# A crystal with a set defect formation energy, sought among point defects in crystals that contain nitrogen

Which of 10 point defects in crystals that contain nitrogen has a defect formation energy of 9.53 eV, to within 0.30 eV? To answer this, the defect formation energy is calculated for one candidate at a time, with PET-OMat-S in UPET.

Previous calculations provide the outward shift of the neighbours of each candidate, and the table below gathers them together.

| candidate | crystal structure | defect | mean outward shift of neighbours (Å) |
|---|---|---|---|
| Nb3CN2 | R32 | C vacancy, cell of 23 atoms | 0.0 |
| Si5GeN8 | Pm | N vacancy (site 5 of 8), cell of 27 atoms | 0.0 |
| GaAlN2 | P3m1 | N-on-Al antisite, cell of 36 atoms | 0.1 |
| Mg4Si2GeSnN8 | P1 | Si vacancy (site 1 of 2), cell of 31 atoms | 0.3 |
| Al5GaN6 | Cm | Al vacancy (site 4 of 5), cell of 35 atoms | 0.2 |
| AlN | – | N vacancy, sheet, cell of 31 atoms | -0.1 |
| YMo4N5 | P4/mmm | N vacancy (4-fold site), cell of 29 atoms | -0.2 |
| GaB2AsN2 | Cm | N vacancy (4-fold site), cell of 35 atoms | 0.6 |
| Sc4AlN5 | C2/m | N vacancy (next to 1 Al and 5 Sc), cell of 29 atoms | 0.1 |
| Ta4CN | P-3m1 | N vacancy, cell of 23 atoms | 0.0 |

Among point defects in crystals that contain nitrogen, a larger outward shift of the neighbours has mostly gone together with a higher defect formation energy in earlier results, and this is used to choose among the candidates. For the first candidate, the Si vacancy in Mg4Si2GeSnN8, the defect formation energy comes out at 10.86 eV. As the result lies above the target, the next choice is the Al vacancy in Al5GaN6, with a smaller outward shift of the neighbours of 0.2 Å. It gives 9.40 eV. This crystal is therefore the one we were looking for, and no further candidates need checking.